# Choosing the strain along [001] under uniaxial stress that gives Ti4C3N (Pm-3m) a wanted volume per atom

We look for the strain along [001] under uniaxial stress at which Ti4C3N (Pm-3m) has a volume per atom of 10.076 Å³. A deviation of up to 0.020 Å³ is accepted. The calculations use PBE+D2 in Quantum ESPRESSO. We can run calculations at the following settings only: -1.5, 0, +1.5 and +3 %.

The first setting tried is 0 %. The calculation gives 9.940 Å³. At this point the value is too low. The relevant fact is that stretching a crystal usually gives it more volume. This points to +1.5 % as the next setting. The run gives 10.033 Å³. The last step helped but did not go far enough. The next run, at +3 %, goes further. It gives 10.126 Å³. Settings +1.5 % and +3 % sit next to each other in the range. Their results bracket the target of 10.076 Å³. Yet both are outside the tolerance. We report +1.5 % as the closest, with 10.033 Å³. A linear estimate between them gives about +2.2 %.